At which biaxial strain in the (100) plane does the volume per atom of BaSi6N8 (Imm2) reach 12.357 Å³, within 0.020 Å³? Calculations with PBE in VASP answer this. Only the values -1, -0.5, 0, +0.5 and +1 % can be sampled in the calculations.

We start at 0 %. The result is 12.219 Å³. The value so far is too low. We know that stretching a crystal usually gives it more volume. The next run therefore used +1 %. It gave 12.390 Å³. The results at 0 % and +1 % bracket the target. A run at +0.5 %, between them, gives 12.304 Å³. The search stops here with no result within the tolerance. The neighbouring settings +0.5 % and +1 % bracket the target of 12.357 Å³. The closer one is +1 %, at 12.390 Å³. A linear estimate between them puts the target at about +0.81 %.